### VSi2 (P6_222): finding the pressure that gives the wanted volume per atom

We look for the pressure at which the volume per atom of VSi2 (P6_222) reaches 12.85 Å³, within 0.03 Å³, and answer this with PBE calculations in the unnamed plane-wave code. At present the workflow accepts just the settings -2, -1, 0, 1.8, 4.2, 9, 18, 30, 45 and 60 GPa.

The first run, at 0 GPa, gives 12.77 Å³. The current value is too low, and pressure lowers the volume per atom. The next run therefore uses -2 GPa and returns 12.92 Å³.

The last two runs define a straight line that meets the target at roughly -1.1 GPa. We take -1 GPa, the nearest available setting, and obtain 12.85 Å³. That meets the tolerance, and the search for 12.85 Å³ ends here.

For reference, the table below gives each run described so far, in the order of execution.

| pressure (GPa) | volume per atom (Å³) |
|---|---|
| 0 | 12.77 |
| -2 | 12.92 |
| -1 | 12.85 |